## How the biaxial strain in the (001) plane can be chosen to give Cs2CdPbCl6 (P4/mmm) a required minimum direct gap

This section shows how the biaxial strain in the (001) plane needed for a minimum direct gap of 2.28 eV in Cs2CdPbCl6 (P4/mmm) can be found by calculation. We accept a deviation of 0.01 eV and use PBEsol in GPAW 26.7.0. Only the settings -0.5, 0, +0.5 and +1 % are available for the calculations.

At +1 %, the calculated value is 2.32 eV. Since the first run sat at the edge of the available settings and its value was too high, the remaining settings all lie on one side. Of these, +0.5 % is tried next and gives 2.28 eV. The value agrees with the target of 2.28 eV within the tolerance, which concludes the search after two runs.